## The strain along [0001] under uniaxial stress at which MnS (NiAs type) reaches the wanted density

Our aim was to tune the strain along [0001] under uniaxial stress until the density of MnS (NiAs type) came within 0.004 g/cm³ of 4.539 g/cm³. All runs were done in the unnamed plane-wave code with PBE. The runs were limited to -3.6, -2.4, -1.2 and 0 %, so no other settings were available to us.

At 0 %, the result is 4.479 g/cm³.

Our current value is too low. From physics we expect that stretching a crystal usually lowers its density. Following that, we chose −2.4 %, and it gave 4.540 g/cm³.

This is close enough to 4.539 g/cm³, and we are done after two runs.